We run VASP with PBE on CoPdPt2Si4 (Pm) and change the biaxial strain in the (100) plane until the mean nearest-neighbour distance lands on 2.379 Å, within 0.002 Å. We can only run calculations at -2, -1, 0, +1 and +2 %, so those are the settings we have to work with.

The first run, at 0 %, gives 2.371 Å. Right now we are too low. Here the physics helps: stretching a crystal usually moves its atoms apart. That points us to +1 %, which gives 2.380 Å. This one lands close enough to 2.379 Å, inside the tolerance, and the search ends. If we interpolate between the runs, we hit exactly 2.379 Å at about +0.89 %.